Finding a wanted transverse speed of sound among crystals of space group C2

The task is to identify, from 13 crystals of space group C2, a crystal whose transverse speed of sound equals 2.0 km/s within 0.1 km/s. I proceed candidate by candidate, calculating the transverse speed of sound with PBEsol in the unnamed plane-wave code.

For each candidate the mean atomic mass is already known. It is listed in the following table.

\begin{tabular}{lr}
\hline
candidate & mean atomic mass (u) \\
\hline
Ga2Cu2TeS3 & 61.29 \\
Mg2Ge2As3P & 56.20 \\
Al2Ga4PN5 & 36.16 \\
Ga2CuAgTe2S2 & 78.77 \\
La2TaNbS8 & 67.35 \\
Ga2Cu2Te3S & 85.17 \\
Cu2B2SeS3 & 40.48 \\
ZnAg2SiSe2S2 & 66.41 \\
Mg2Si2AsP3 & 34.08 \\
AlGaP2O8 & 23.89 \\
AlGaP2Se8 & 65.87 \\
AlGaCu2Te2Se2 & 79.62 \\
AlGaP2S8 & 34.59 \\
\hline
\end{tabular}

In earlier results for crystals of space group C2, the mean atomic mass and the transverse speed of sound have mostly moved in opposite directions, a higher mean atomic mass going with a lower transverse speed of sound. I follow this trend in picking the next candidate.

1. The search starts with La2TaNbS8. Its transverse speed of sound is 2.4 km/s.
2. Since the value exceeds the target, the next candidate should have a higher mean atomic mass. I chose Ga2CuAgTe2S2 (78.77 u) and obtained 2.0 km/s.

That matches the target of 2.0 km/s, and the search among the crystals is complete.